Ionisation energy of films that contain indium: screening for a target value

One candidate at a time, HSE06 calculations in VASP are used to find which of 12 films that contain indium reaches an ionisation energy of 7.8 eV, to within 0.1 eV. Geometries: relaxed earlier with PBE. The band gap of each candidate, taken from earlier calculations, is listed below.

```
candidate            crystal structure                     film  band gap (eV)
GaIn2As2P(11-20)                  P3m1                    6.3 Å          1.156
GaInSb2(11-20)                    P3m1                    4.5 Å          1.951
AlIn2Sb3(100)                    I-4m2                    9.2 Å          1.408
AlInBiSb(11-20)                    R3m                    6.9 Å          0.505
InCuTe2(11-20)                    P3m1                    4.4 Å          1.909
ScInN2(110)                     P4/mmm                    4.6 Å          0.639
In2BiSb(11-20)                       –   7 Å, Bi at the surface          0.653
In4BiSbP2(11-20)                     –   9 Å, Bi at the surface          1.359
InAs(110)                  zinc blende                    6.5 Å          1.109
Ga2In2SbAsN2(11-20)                  –   7 Å, Sb at the surface          0.460
In2AsP(110)                          –   8 Å, As at the surface          1.739
Ga3InO6(100)                         –  12 Å, In at the surface          3.558
```

For films that contain indium, a larger band gap has mostly been found together with a higher ionisation energy in earlier results. The next candidate was selected on this basis. Starting with AlInBiSb(11-20), an ionisation energy of 4.8 eV is obtained. Too low. Next is Ga3InO6(100), whose band gap is larger (3.558 eV). Result: 7.8 eV. This result meets the target of 7.8 eV, so the crystal sought has been found, after two runs.